Which strain along [100] under uniaxial stress gives TiCrCN (P4/mmm) a maximum atomic spin moment of 1.29 μB? We accept results within 0.01 μB. The calculations use Quantum ESPRESSO with LDA. The choice is limited to -3, -2, -1 and 0 %. A run at a setting in between is not possible.

Our first calculation is at −2 %. It yields 1.21 μB.

Too low. With only one point, the direction is unclear. A run at 0 % gives 1.29 μB.

This is close enough to 1.29 μB. The search ends after two runs.